The task is to find which of 12 crystals of four elements has a band gap of 0.65 eV, within 0.07 eV. The band gap is calculated with PBE in CP2K, one candidate at a time.

Previous calculations provide the formation energy for all candidates. They are shown in the table that follows.

<table>
<tr><th>candidate</th><th>formation energy (eV/atom)</th></tr>
<tr><td>Sc6AlInN8 (Pmmm)</td><td>-1.5561</td></tr>
<tr><td>Ti2W2Si3Ge (Pm)</td><td>-0.2122</td></tr>
<tr><td>Al3In2Sb2As3 (Cm)</td><td>-0.2605</td></tr>
<tr><td>TaNbSb2O10 (P1)</td><td>-1.8631</td></tr>
<tr><td>AlGaTeO6 (P-42_1m)</td><td>-1.5795</td></tr>
<tr><td>TaW3CN3 (P3m1)</td><td>-0.4456</td></tr>
<tr><td>BaYCu2O5 (P4/mmm)</td><td>-1.8798</td></tr>
<tr><td>Sc2Ga3InN6 (P3m1)</td><td>-0.5799</td></tr>
<tr><td>Cs4Sn3PbI12 (Pm)</td><td>-1.1203</td></tr>
<tr><td>NiPtSiGe (Pmc2_1)</td><td>-0.4296</td></tr>
<tr><td>MgCd2WO6 (I4/m)</td><td>-1.8222</td></tr>
<tr><td>Ti2V2WMo (C2/m)</td><td>-0.0016</td></tr>
</table>

Within crystals of four elements, earlier results show a higher formation energy mostly paired with a smaller band gap, and this is what guides the choice here.

For Ti2V2WMo, the first candidate, the calculation gives a band gap of 0.00 eV.

To bring the value up, we move to a lower formation energy and take Sc2Ga3InN6, at -0.5799 eV/atom. The calculation gives 0.64 eV.

The result meets the target of 0.65 eV within the tolerance, and this crystal is the one sought.